### Searching crystals that contain gallium for a given band gap

This section searches 9 crystals that contain gallium for a band gap of 1.703 eV, with a tolerance of 0.070 eV. We compute the band gap of one candidate after another with SCAN in VASP.

The following table gives, for every candidate, the formation energy known from earlier calculations.

```
candidate          formation energy (eV/atom)
ScGaO3 (R3m)                          -2.7071
Li2GaRhO4 (P-3m1)                     -1.6758
Ga3Sb2P (Imm2)                        -0.2157
Ga2Cu3Ag (P3m1)                        0.0442
Y3Al3Ga2N8 (Pm)                       -1.3013
Ga5Sb2P3 (R3m)                        -0.2490
GaPb (CsCl type)                       0.1566
GaIn2SbP2 (Imm2)                      -0.2767
ScGaSb2 (P3m1)                        -0.2619
```

The choice of the next candidate follows a trend seen in earlier results for crystals that contain gallium: a higher formation energy mostly comes with a smaller band gap.

A first calculation, for GaIn2SbP2, returns 0.546 eV.

We are below the target and move to Y3Al3Ga2N8, whose formation energy of -1.3013 eV/atom is lower. This gives 1.716 eV.

The crystal therefore satisfies the condition, and the search stops here.